Target: an electron affinity of 6.17 eV ± 0.08 eV, among 11 single layers that contain sulfur. Each electron affinity is calculated individually with LAK in VASP. The geometries used here were relaxed with PBE in a separate step. The band gap of each candidate is known from earlier calculations:

```
candidate,band gap (eV)
Sc4Se3S3,2.1
Ge2SeS,1.7
MoS3,1.4
TiSnS4,0.7
HfSnS4,1.0
ZrPb3S8,0.4
ZrSnS4,0.9
Hf4Te3Se2S3,0.3
Zr2Se3S,1.0
ZrHf3S8,1.8
InS,2.4
```

For single layers that contain sulfur, earlier results link a larger band gap to a smaller electron affinity in most cases. This trend guides which candidate is tried next.

For ZrHf3S8, the first candidate, the calculated electron affinity is 5.09 eV. Below the target, so the search turns to a smaller band gap. HfSnS4, at 1.0 eV, yields 6.09 eV. The search therefore ends here, with this crystal as the one sought.